BeTe (wurtzite) and thickness of a film with (11-20) faces: a step-by-step search for a wanted minimum direct gap

Suppose we want the minimum direct gap of BeTe (wurtzite) to be 2.99 eV, within 0.02 eV. At which thickness of a film with (11-20) faces does this happen? We find out through calculations with HSE06@PBE, run in GPAW. It is important to know that the atomic positions and cell shapes came from an earlier relaxation with PBE. Only 4, 8, 12 and 16 Å are available as settings for the runs, and any answer must be chosen from among them.

At 16 Å, the starting point of the search, the result is 2.93 eV.
Since the first run sat at the edge of the available settings and its value was too low, all remaining candidates lie on one side. Of these, 12 Å comes next, and it gives 2.98 eV.
This is close enough to 2.99 eV to count as a match, so no further runs are needed. In total we made two runs.